Which of 10 crystals that contain tin has a band gap of 3.02 eV, within 0.10 eV? I calculate the band gap with LAK in VASP, one candidate at a time. For the structures, I used the result of a relaxation with PBE done before these runs. The mean atomic mass of all candidates is known beforehand. It is given in the following table.

```
candidate          structure  mean atomic mass (u)
Li2MgSn              Heusler                  39.2
Si4Ge5Sn                 R3m                  59.4
SrSnO3      cubic perovskite                  50.9
SnGeSiC                 P3m1                  57.9
Ba3Ti2SnO9              Amm2                  51.4
Hf6Sn2B                P-62m                 146.6
HfSi2SnO8                P-1                  40.1
SnPb2Se3               P-3m1                 128.3
CdSnN2                  P3m1                  64.8
Mg2SiSnN4                 Pc                  31.4
```

For crystals that contain tin, earlier results link a higher mean atomic mass to a lower value of band gap in most cases. I pick candidates with this in mind.

First I calculate Hf6Sn2B and get 0.00 eV.

The result is below the target. Next is Si4Ge5Sn, with a lower mean atomic mass of 59.4 u, which gives 0.18 eV.

Below the target. A crystal with a lower mean atomic mass comes next, Li2MgSn with 39.2 u, giving 0.00 eV.

The rule of thumb fails for Li2MgSn: its result is further from the target. So the mean atomic mass does not settle it, and I keep searching. Since the value is too low, the next candidate should have a lower mean atomic mass. We chose Mg2SiSnN4, with 31.4 u, and found 2.96 eV.

The result lies within the tolerance, so this crystal is the one sought.